We sought the strain along [0001] under uniaxial stress at which the minimum direct gap of AlGa5N6 (R3) reaches 3.559 eV within 0.006 eV, using HSE06@PBE calculations in GPAW. Structural relaxation had been carried out beforehand using r2SCAN. Calculations are available only at the following settings: -1, -0.5, 0, +0.5 and +1 %.

An initial calculation at -1 % yields 3.586 eV. Since the initial calculation was performed at the extreme setting and already exceeded the target, the search could continue in one direction only. The setting -0.5 % was examined next and yielded 3.577 eV. A linear estimate from the last two results places the target near +0.50 %. At the closest available setting, +0.5 %, we obtain 3.516 eV. From a linear estimate based on the last two runs, the target should be reached near -0.20 %. The run at 0 %, the nearest available setting, gives 3.563 eV. The result is within the tolerance, so no further runs were required.